Calculations with PBEsol0 in VASP are used to find the biaxial strain in the (100) plane for which SnPb2O4 (P4_2/mbc) attains a band gap of 3.83 eV, to within 0.01 eV. Prior to these calculations, the structures were relaxed with PBE. The settings considered here are restricted to -2.4, -1.2, 0, +1.2 and +2.4 %.

At -2.4 %, a value of 3.88 eV is obtained. Since the result at the outermost setting already exceeded the target, only settings on one side were left. The calculation was then repeated with 0 %, which gave 3.80 eV. A straight line through the last two runs reaches the target at about -0.9 %. The nearest available setting, -1.2 %, gives 3.83 eV. With this value, the target of 3.83 eV is met within the tolerance, so the search was ended after three runs.